Suppose a minimum direct gap of 1.476 eV is required, within 0.100 eV. Which of 15 crystals that contain arsenic provides it? We calculate candidates one at a time, using the unnamed plane-wave code with r2SCAN. Here are the candidates together with their mean nearest-neighbour distance, taken from earlier calculations.

| candidate | mean nearest-neighbour distance (Å) |
|---|---|
| Al5As2P2N (R3m) | 2.249 |
| Ga2AsP (Pmn2_1) | 2.382 |
| Cd2As2O7 (C2/m) | 1.781 |
| K3As5O9 (P31m) | 1.905 |
| Si3As4 (P31c) | 2.358 |
| Ga6AsP5 (P3m1) | 2.370 |
| AlGaBAs3 (P3m1) | 2.268 |
| AlIn2As3 (Imm2) | 2.518 |
| Al2Ga4AsP5 (Pmm2) | 2.374 |
| Ga4SbAsP2 (Amm2) | 2.420 |
| Al6Sb3As2P (P31m) | 2.485 |
| Ga2InAs3 (Imm2) | 2.481 |
| MgGeAsN (P3m1) | 2.049 |
| In4As3P (P-43m) | 2.602 |
| Ga8As7P (P3m1) | 2.433 |

Since earlier results for crystals that contain arsenic show that a larger mean nearest-neighbour distance mostly comes with a smaller minimum direct gap, the mean nearest-neighbour distance serves as a guide.

For In4As3P, the first candidate, the result is 0.305 eV. As the value falls short of the target, the next candidate should have a smaller mean nearest-neighbour distance. This is Ga6AsP5, at 2.370 Å, which gives 1.420 eV. This is the crystal we were looking for, so the search ends.